Screening crystals of space group Pnma that contain oxygen for a target value of volume per atom

The question here is which of 14 crystals of space group Pnma that contain oxygen has a volume per atom of 13.46 Å³, within 0.20 Å³. The volume per atom is calculated with PET-OMat-S in UPET, for one candidate at a time.

The table below lists the mean atomic mass, already known, for each of the candidates.

| candidate | mean atomic mass (u) |
|---|---|
| GdScO3 | 50 |
| SrHgO2 | 80 |
| AlPO4 | 20 |
| SrCO3 | 30 |
| CdCO3 | 34 |
| GaPO4 | 27 |
| BaCeO3 | 65 |
| LaLuO3 | 72 |
| YScO3 | 36 |
| InPO4 | 35 |
| CrInO3 | 43 |
| CaHfO3 | 53 |
| YAlO3 | 33 |
| LiMnAsO4 | 29 |

For crystals of space group Pnma that contain oxygen, earlier results suggest a simple guide: a higher mean atomic mass usually comes with a larger volume per atom. The choice of candidates follows this rule.

The first candidate is LaLuO3, whose volume per atom comes out as 14.69 Å³. Since the result exceeds the target, we turn to a lower mean atomic mass and take BaCeO3, with 65 u, which gives 17.53 Å³. With BaCeO3 the result moves away from the target rather than towards it. The mean atomic mass is thus not all that matters, though it still guides the further search. As the last result is too high, we move to SrCO3, whose mean atomic mass is lower at 30 u, and obtain 13.51 Å³. This is the crystal that was sought, and the search ends here.